Aim of this series: the share of Cd replaced by Mg giving CdO (rock salt) a longitudinal speed of sound of 6.366 km/s within 0.200 km/s, found from runs with PBEsol in VASP 6.6.1. We could run the calculations at 0, 25, 50, 75 and 100 %, and at no other settings.

The series began at 75 %, with a result of 7.506 km/s. Too high. With only one point the direction was not known, so a second run followed at 25 %, giving 5.626 km/s. A straight line through the last two runs reached the target at about 45 %. The nearest available setting was 50 %, which gave 6.361 km/s. The result lay within the tolerance, so the search stopped there.